# Candidates from crystals of two elements with a prescribed Debye temperature

Which of 9 crystals of two elements has a Debye temperature of 395 K within 10 K? To answer this, candidates were calculated one after another using PBEsol as implemented in GPAW. Each candidate's mean nearest-neighbour distance is already known from earlier calculations, and the values are tabulated as follows.

| candidate | structure | mean nearest-neighbour distance (Å) |
|---|---|---|
| Ba3Ge2 | P4_32_12 | 3.06 |
| ZrCo3 | Cu3Au type | 2.61 |
| Si2Ge | I4_1/amd | 2.38 |
| TaAs | NiAs type | 2.61 |
| Si7C | P-4m2 | 2.21 |
| MoSi2 | P6_222 | 2.55 |
| ZrSe | NiAs type | 2.72 |
| TiMo3 | Cmmm | 2.69 |
| NbW3 | Cmmm | 2.73 |

Earlier results for crystals of two elements show that those with a larger mean nearest-neighbour distance mostly have a lower Debye temperature, and this trend was used to guide the choice of candidates.

1. The first calculation, for Ba3Ge2, yields a Debye temperature of 179 K.
2. Since the result is too low, a candidate with a smaller mean nearest-neighbour distance was selected, namely NbW3 (2.73 Å), which gives 369 K.
3. A straight line through the last two results puts the target at a mean nearest-neighbour distance of about 2.68 Å. Of the remaining candidates, TiMo3 comes closest (2.69 Å), and it gives 433 K.
4. This is too high, so a crystal with a larger mean nearest-neighbour distance was chosen next: ZrSe, with a mean nearest-neighbour distance of 2.72 Å. It gives 412 K.

After four runs, the search was stopped without a match. On the basis of the results obtained and the rule used to guide the search, the crystal sought should have a mean nearest-neighbour distance between 2.72 Å and 2.73 Å, but none of the untried candidates falls within this range. The closest value found was that of ZrSe, at 412 K.